Using GPAW with PBEsol+D3(BJ), the density of states near the Fermi level is calculated for one candidate at a time, to find which of 8 crystals of three elements has a value of 0.28 states/eV per atom, within 0.01 states/eV per atom. A separate method, PBE, was used to relax the crystal structures before these calculations were made. The table below lists the known mean atomic mass for each of the candidates.

```json
[
  {"candidate": "Cu2AgSn", "structure": "Ama2", "mean atomic mass (u)": 88.42},
  {"candidate": "Hg2BiBr", "structure": "R-3m", "mean atomic mass (u)": 172.52},
  {"candidate": "Zn2AgAu", "structure": "Heusler", "mean atomic mass (u)": 108.90},
  {"candidate": "Mg2AgAu", "structure": "Heusler", "mean atomic mass (u)": 88.36},
  {"candidate": "In2TeS", "structure": "R-3m", "mean atomic mass (u)": 97.32},
  {"candidate": "CaHgSn2", "structure": "P4/mmm", "mean atomic mass (u)": 119.52},
  {"candidate": "Cu2BiSb", "structure": "P-6m2", "mean atomic mass (u)": 114.46},
  {"candidate": "BaCuO2", "structure": "Cmcm", "mean atomic mass (u)": 58.22}
]
```

Earlier results for crystals of three elements show that those with a higher mean atomic mass mostly also have a higher density of states near the Fermi level. This was used to guide the choice of candidates. Hg2BiBr is calculated first, with a result of 0.46 states/eV per atom. The result lies above the target, so CaHgSn2 is tried next, as its mean atomic mass is lower (119.52 u). It gives 0.52 states/eV per atom. Here the rule of thumb fails, because the result for CaHgSn2 moved away from the target. The mean atomic mass alone does not decide the outcome, so the search continues. Since the result is above the target, a crystal with a lower mean atomic mass is chosen next. This is Mg2AgAu, whose mean atomic mass is 88.36 u, and it gives 0.28 states/eV per atom. This is within the tolerance of the target, so this crystal is the one that was looked for.